I go through 10 crystals that contain chromium one by one, calculating the transverse speed of sound with SevenNet-l3i5 in SevenNet 0.13.0, until one is within 0.1 km/s of 3.2 km/s.

Table of mean nearest-neighbour distance for the candidates, taken from earlier calculations:

```
candidate	mean nearest-neighbour distance (Å)
Cr8BC3 (P422)	2.117
TiCr2Ge6 (C222)	2.579
HfCrCN (R3m)	2.146
TaCrN2 (P-3m1)	2.090
Hf4CrCN4 (R3m)	2.222
Zr4CrN5 (I4/m)	2.211
Ta7CrN8 (P-3m1)	2.220
TaCrC2 (R-3m)	2.117
ZrHfCrN3 (Imm2)	2.000
Cr3NiAs4 (P-3m1)	2.489
```

For crystals that contain chromium, earlier results suggest that the transverse speed of sound is mostly lower where the mean nearest-neighbour distance is larger. I pick candidates on that basis.

For Hf4CrCN4, the first candidate, the transverse speed of sound is 2.4 km/s.

Too low. I switch to a smaller mean nearest-neighbour distance, choosing ZrHfCrN3 at 2.000 Å: 3.3 km/s.

That is the one. I stop here.